**Finding the right biaxial strain in the (010) plane for the volume per atom of InCuAg4Sn2 (Pm)**

For InCuAg4Sn2 (Pm), we want a volume per atom of 19.179 Å³ (within 0.020 Å³) and ask which biaxial strain in the (010) plane gives it. Calculations with r2SCAN in VASP 6.6.1 were used to find out. Only the settings -3, -2, -1 and 0 % were possible for the runs.

We started at 0 % and got 19.491 Å³. Our current value is too high. From physics we expect that stretching a crystal usually gives it more volume. Following that, we chose -1 %, and it gave 19.319 Å³. A straight line through the last two runs reaches the target at about -1.8 %. The nearest setting we can use is -2 %, and it gives 19.169 Å³. This is close enough to 19.179 Å³, and we are done after three runs.